The shear modulus as a search criterion across crystals of space group Pm

Target: a shear modulus of 114 GPa, within 3 GPa. Candidates: 12 crystals of space group Pm. Method: PET-MAD-S 1.6+D3(BJ) in UPET 0.3.1, one candidate per run. For each candidate, the volume per atom is known from earlier calculations. The values are as follows.

| candidate | volume per atom (Å³) |
|---|---|
| In8Te3Se3S2 | 30.77 |
| Ga4AsP3 | 20.54 |
| Al3GaInAs5 | 23.56 |
| Al4AsP3 | 20.85 |
| Sc2InBiTe6 | 31.10 |
| Y3Sc2InN6 | 13.11 |
| Sb4TeSeS2I4 | 32.00 |
| In4AsP3 | 25.99 |
| In4SeS3 | 24.54 |
| Hf4TeSe6S | 25.49 |
| Zr3SnSe6S2 | 25.10 |
| YAl2Ga4InN8 | 12.28 |

Among crystals of space group Pm, those with a larger volume per atom mostly have a lower shear modulus, according to earlier results. The search uses this trend.

First, Sc2InBiTe6: the shear modulus is 19 GPa. Below the target, the search moves to a smaller volume per atom and takes Y3Sc2InN6 (13.11 Å³). This gives 115 GPa. The tolerance is met. The search is complete after two runs.